We look for a crystal among 11 films that contain indium whose surface energy is 0.76 J/m², to within 0.02 J/m². Each candidate is calculated separately with CHGNet 0.3.0, using the chgnet package.

The following table gives, for each candidate, the mean nearest-neighbour distance as found in earlier calculations.

```
candidate         crystal structure    film  mean nearest-neighbour distance (Å)
InAlN2(010)                  Pmc2_1   5.8 Å                                 1.95
ScInN2(110)                  P4/mmm   4.6 Å                                 2.18
GaInSbAs(11-20)                P3m1   8.7 Å                                 2.55
AlIn2P3(10-10)                P-3m1   6.5 Å                                 2.48
GaInP2(11-20)                   R3m   8.0 Å                                 2.39
AlInSbN(11-20)                 P3m1   5.8 Å                                 2.12
In3SbP2(010)                   Imm2  12.9 Å                                 2.59
InCuSe2(110)                  I-42d   6.2 Å                                 2.43
AlGaIn2N4(11-20)               P3m1   6.7 Å                                 1.94
Ga2In3As5(100)                I-4m2   4.3 Å                                 2.51
LuInAu2(110)                Heusler   4.9 Å                                 2.92
```

Previous results for films that contain indium suggest a rule we can use here: a larger mean nearest-neighbour distance mostly comes with a lower surface energy. We pick candidates accordingly.

We begin with Ga2In3As5(100). Result: 0.19 J/m².

We are below the target and go to a smaller mean nearest-neighbour distance: the calculation for AlGaIn2N4(11-20), with a mean nearest-neighbour distance of 1.94 Å, yields 0.75 J/m².

That meets the target of 0.76 J/m², so the search stops with this crystal.